The aim was to find which of 15 crystals that contain indium has a band gap of 0.79 eV to within 0.10 eV. Candidates were calculated one after another with Quantum ESPRESSO 7.5 at the LDA level. All calculations were performed on geometries previously relaxed with PBE. The mean atomic mass of each candidate, which is already known, is listed in the following table.

```
candidate           mean atomic mass (u)
GaIn3P4 (R3m)                       67.3
Ba2In2O5 (Ima2)                     64.9
MgIn2Cd2SiO8 (Cm)                   45.3
In4SbAs3 (P-43m)                   100.7
In3CuSn (Cm)                       105.3
AlIn3O6 (R3)                        46.7
Y4AlInN6 (Pmmm)                     48.5
MgSc4HfIn2O12 (C2)                  40.2
Ga2InAs2P (P3m1)                    72.5
ScInSiGeO7 (P1)                     33.9
Rb6AlInO6 (Cm)                      53.6
Sc2InN3 (P-3m1)                     41.1
In3Ru (P4_2/mnm)                   111.4
In6Ni4CuAu (Immm)                   98.7
ZnIn6GeN8 (P3m1)                    58.7
```

Among crystals that contain indium, a higher mean atomic mass has been found in earlier results to go mostly with a smaller band gap, and the selection was guided accordingly.

1. The search was started with In4SbAs3, giving 0.00 eV.
2. Since the value fell short of the target, Ga2InAs2P, with a lower mean atomic mass of 72.5 u, was calculated next, yielding 0.00 eV.
3. This result is too low, so a crystal with a lower mean atomic mass was chosen next: Rb6AlInO6, whose mean atomic mass is 53.6 u. It gave 1.74 eV.
4. According to a linear estimate, the target corresponded to a mean atomic mass of about 63.9 u. The next candidate was Ba2In2O5 (64.9 u), which gave 0.80 eV.

Agreement within the tolerance was thereby obtained, and the search among the crystals was ended after four runs.